The aim of this series of runs is to find the share of Sb replaced by Bi at which the density of ScSb (rock salt) reaches 7.76 g/cm³, within 0.10 g/cm³. Each run is a PBEsol calculation in VASP. Because runs are possible only at 0, 25, 50, 75 and 100 %, any setting outside this list lies beyond what the data set can address.

At 75 %, the starting point, the calculation yields 7.47 g/cm³. Being too low, this first value calls for a second run to find the direction. At 100 % the result is 8.03 g/cm³. No available setting gives a result within the tolerance of the target. The two neighbouring settings 75 % and 100 % bracket 7.76 g/cm³, and the closer of them, 100 %, gives 8.03 g/cm³. A straight line between their results would reach the target at about 88 %.